The question here is at which biaxial strain in the (10-10) plane the band gap of ScInO3 (R3c) reaches 3.05 eV, within 0.01 eV. We'll answer it with TPSS calculations in VASP. For the structures, we started from ones relaxed with PBEsol. Keep in mind that the choices are -1.5, -0.75, 0, +0.75 and +1.5 %. We can't do a run at any other setting.

First try: 0 %, which gives 2.99 eV.

We're under the target. To see which way things go, we try -0.75 %, and that gives 3.03 eV.

Good direction, so we keep going to -1.5 %, which gives 3.05 eV.

This result meets the target within the tolerance, and with three runs made, we're finished.